**Finding the share of As replaced by Sb that gives Ga2InAs2P (Imm2) a chosen mean nearest-neighbour distance**

Calculations with PET-OMAD-S, run in UPET 0.3.1, can tell us at which share of As replaced by Sb the mean nearest-neighbour distance of Ga2InAs2P (Imm2) comes to 2.49 Å, within a tolerance of 0.01 Å. It helps to keep in mind that the calculations cover just 0, 25, 50, 75 and 100 %, and nothing beyond these settings.

Starting at 50 %, the calculation returns 2.45 Å. This falls short of the target. One result alone cannot tell us the direction to go, so we try 75 % next and get 2.47 Å. The last two points, joined by a straight line, suggest about 100 %. So the next run is at 100 %, the nearest setting, with a result of 2.49 Å. That result lies within the tolerance, and the search ends here, after three runs.